## Finding the biaxial strain in the (11-20) plane that gives AlGaInP3 (P3m1) a target band gap

The task is to find the biaxial strain in the (11-20) plane that gives AlGaInP3 (P3m1) a band gap of 1.033 eV, to within 0.010 eV. The runs use LDA in GPAW 26.7.0. Each crystal structure had been relaxed with PBEsol beforehand. Calculations are available only at the following settings: 0, +0.75, +1.5 and +2.25 %.

Starting at 0 %, the run gives 1.073 eV. Starting at an extreme setting gave a value above the target. The remaining candidates therefore all lie on one side, and +1.5 % is tried next. The result is 0.915 eV. The runs at 0 % and +1.5 % lie on either side of the target. At +0.75 %, in between, we obtain 1.029 eV. With this value inside the tolerance, no further runs are needed.